**Finding the biaxial strain in the (010) plane that gives AlGaInN3 (Cm) the desired volume per atom**

The search described below seeks the biaxial strain in the (010) plane at which AlGaInN3 (Cm) has a volume per atom of 12.54 Å³, within 0.04 Å³, with every run done with PBE in VASP 6.6.1. Runs are available at -2.4, -1.2, 0, +1.2 and +2.4 % and at no other settings, which means the setting in question can only be one of these.

The initial run is made at 0 % and gives 12.73 Å³. It is known that stretching a crystal usually gives it more volume. With the current value too high, this pointed the search toward -2.4 %, and the run there gave 12.34 Å³. A linear estimate from the last two results places the target near -1.2 %. The closest setting available is -1.2 %, where the value is 12.53 Å³. This satisfies the tolerance, and the search is complete.